## Setting the lattice parameter a of Cu5W (P6_322) by varying the pressure

The aim here is to find the pressure at which the lattice parameter a of Cu5W (P6_322) comes to 4.4654 Å, within 0.0040 Å. Each step is an r2SCAN calculation run in VASP. Calculations are available only at 0, 3, 6, 9 and 12 GPa, so the answer has to be one of these settings.

The search opens with a run at 6 GPa, which gives 4.4261 Å. The value so far is too low. Since pressure usually shortens the lattice parameters, the next setting to try is 0 GPa, which gives 4.4678 Å. That is close enough to 4.4654 Å, and the search stops after two runs. If we interpolate between the runs, we find that precisely 4.4654 Å corresponds to about 0.35 GPa.